This search looks for the biaxial strain in the (0001) plane that brings the mean nearest-neighbour distance of Al8As5P3 (R3m) to 2.419 Å within 0.001 Å, using VASP with PBEsol. Calculations are possible at -1, 0, +1 and +2 %, and at no other settings.

Running at 0 % first, we obtain 2.410 Å.

We know that stretching a crystal usually moves its atoms apart. With the current value too low, the workflow steps to +1 % and obtains 2.419 Å.

That is close enough to 2.419 Å, and the search ends after two runs.